# Searching crystals of three elements for a chosen maximum zone-centre phonon frequency without LO shift

Which of 14 crystals of three elements has a maximum zone-centre phonon frequency without LO shift of 843 cm⁻¹, within 20 cm⁻¹? To find out, the maximum zone-centre phonon frequency without LO shift is calculated with r2SCAN in the unnamed plane-wave code, one candidate at a time. Earlier calculations supply one number per candidate, the volume per atom:

| candidate | volume per atom (Å³) |
|---|---|
| GaIn4N5 (R-3m) | 11.97 |
| Mg3ZnTe4 (P-43m) | 32.46 |
| HfTiO4 (Pmc2_1) | 18.41 |
| KCdSb (P4/nmm) | 32.16 |
| Ga2Se2S (Imm2) | 24.31 |
| Mg3TeS2 (P3m1) | 26.03 |
| GaAl3N4 (R3m) | 10.67 |
| Ga2TeS2 (I4_1md) | 26.06 |
| LaAgO2 (R-3m) | 19.44 |
| NbAlW (P-6m2) | 16.73 |
| Y3InN4 (R-3m) | 14.12 |
| Zr3N2O3 (Cmcm) | 14.33 |
| Al2In3P5 (I-4m2) | 23.53 |
| CuAgPt (half-Heusler) | 16.55 |

Among crystals of three elements, a larger volume per atom has mostly gone with a lower maximum zone-centre phonon frequency without LO shift in earlier results, and the search uses this to pick candidates.

1. We begin with Y3InN4. Its maximum zone-centre phonon frequency without LO shift comes out as 582 cm⁻¹.
2. The result is too low. Aiming higher, we pick a candidate with a smaller volume per atom, namely GaAl3N4 with 10.67 Å³, and obtain 842 cm⁻¹.

This is the crystal the search was looking for, found after two runs.